Finding the biaxial strain in the (110) plane for a target volume per atom in WSi2 (I4/mmm)

For WSi2 (I4/mmm), the biaxial strain in the (110) plane is varied until the volume per atom reaches 13.41 Å³, within 0.07 Å³. Each value comes from PBEsol in VASP. Settings available for runs: -3, -1.5, 0, +1.5 and +3 %. Intermediate values are not covered.

At -1.5 %, the calculation gives 13.05 Å³.

So far the result is too low. It is known that stretching a crystal usually gives it more volume, so 0 % is the next setting to try. It gives 13.38 Å³.

The result lies within the tolerance, and the search ends after two runs.